**Which of the films that contain fluorine reaches the target ionisation energy**

Using PBE in the unnamed code, we calculate the ionisation energy of 13 films that contain fluorine one by one until one reaches 6.91 eV within 0.20 eV. The following table collects the band gap of the candidates, taken from earlier calculations.

```
candidate,crystal structure,film,band gap (eV)
Cd3H2F4(111),–,"10 Å, H at the surface",2.2
Li2ClF(11-20),P3m1,14.2 Å,5.4
SnF2(001),P4_12_12,6.4 Å,2.9
Cs2TlMoF6(110),Fm-3m,10.1 Å,0.7
RbTlSnF6(11-20),P3m1,9.3 Å,4.9
AgHF2(10-10),R-3m,7.8 Å,0.7
BaCdPF(100),P4/nmm,10.9 Å,1.0
RbF(001),rock salt,23.0 Å,4.9
RbKY2F8(11-20),–,"8 Å, Rb at the surface",6.4
K2MgMnF6(110),C2/m,6.2 Å,2.2
SrClF(100),P4/nmm,6.2 Å,5.2
LuYSe2F2(11-20),R-3m,4.0 Å,2.7
CaIF(11-20),P6_3/mmc,11.0 Å,3.7
```

Earlier results for films that contain fluorine show that those with a larger band gap mostly have a higher ionisation energy. This guides the choice of candidates.

The search starts with LuYSe2F2(11-20) and yields 6.29 eV. Since the value lies below the target, we choose a larger band gap and calculate CaIF(11-20) (3.7 eV), which gives 5.84 eV. The rule of thumb fails for CaIF(11-20), whose result moves away from the target, showing that the band gap does not settle everything. The search proceeds. Since the value lies below the target, we choose a larger band gap and calculate SrClF(100) (5.2 eV), which gives 6.99 eV. The search ends with SrClF(100), at 6.99 eV, after three runs.